Adjusting biaxial strain in the (0001) plane to obtain a given mean nearest-neighbour distance for LaFe2BiO6 (R3)

The question taken up next concerns LaFe2BiO6 (R3): which biaxial strain in the (0001) plane gives it a mean nearest-neighbour distance of 2.049 Å, to within 0.002 Å? It is settled by calculations with r2SCAN in the unnamed code. Calculations are available at -1.6, -0.8, 0, +0.8 and +1.6 % and at no other settings.

We begin at +0.8 %, where the calculation yields 2.058 Å. So far the result is too high. It is known that stretching a crystal usually moves its atoms apart, and this points the search toward 0 %. The value there is 2.050 Å. Since this falls within the tolerance, the search is complete.